Crystals of three elements: search by mean nearest-neighbour distance

Which of the 12 crystals of three elements has a mean nearest-neighbour distance of 2.0668 Å, to within 0.0300 Å? Calculations with MACE-MPA-0 in MACE answer this, taking one candidate at a time. The following table gives the known mean atomic mass of all candidates.

```
candidate	mean atomic mass (u)
CaCu2O2 (I4_1/amd)	39.83
CrPdO2 (C2/m)	47.60
Ga3AsP2 (C222)	57.67
Al3Ni2Au3 (P4mm)	98.66
Ca2ZnO3 (P-3m1)	32.26
Sc2PtIr (P4/mmm)	119.30
Ti3Al3C4 (P3m1)	27.26
LaSO (Cmce)	62.32
Ga2CdS4 (I-4)	54.30
LiMnF3 (R-3)	23.77
AlAgO2 (I-42d)	41.71
AlCu2Ru (Heusler)	63.79
```

In earlier results for crystals of three elements, the mean nearest-neighbour distance mostly rises with the mean atomic mass: a higher mean atomic mass goes with a larger mean nearest-neighbour distance. The candidates are chosen accordingly. Calculation begins with Ga2CdS4, which gives 2.3465 Å. Since the value lies above the target, Ti3Al3C4 is chosen for its lower mean atomic mass of 27.26 u. It yields 2.0723 Å. The tolerance is met, and this crystal is the one looked for. The search took two runs.